A target effective electron mass among crystals that contain iodine

Using VASP at the r2SCAN level, we looked for a crystal among 10 crystals that contain iodine whose effective electron mass is 0.213 mₑ, within 0.010 mₑ, one calculation at a time. The table gives the band gap of each candidate, taken from earlier calculations.

| candidate | band gap (eV) |
|---|---|
| Ba2HI2F (P-4m2) | 4.1 |
| Mg2AsI (R3m) | 1.2 |
| Li2HgI4 (I-4) | 2.5 |
| RbCdI3 (P6_3mc) | 2.3 |
| Ag5I4F (I4/mmm) | 0.7 |
| CsGeIBr2 (Amm2) | 1.0 |
| BaCaAsI (Pmm2) | 0.9 |
| SrIF (P4/nmm) | 5.1 |
| Cs3As2I9 (P-3m1) | 1.5 |
| Cu4I3Cl (P-43m) | 1.4 |

Going by earlier results for crystals that contain iodine, candidates with a larger band gap should mostly have a larger effective electron mass, so the choice is made on that basis.

We began with CsGeIBr2, which gives 0.139 mₑ.

That is too low, so next is a crystal with a larger band gap: Cs3As2I9, at 1.5 eV. It gives 0.271 mₑ.

A straight line through the last two results puts the target at a band gap of about 1.3 eV. Of those left, Cu4I3Cl comes nearest (1.4 eV), and it gives 0.214 mₑ.

This crystal matches the target of 0.213 mₑ, and the search stops.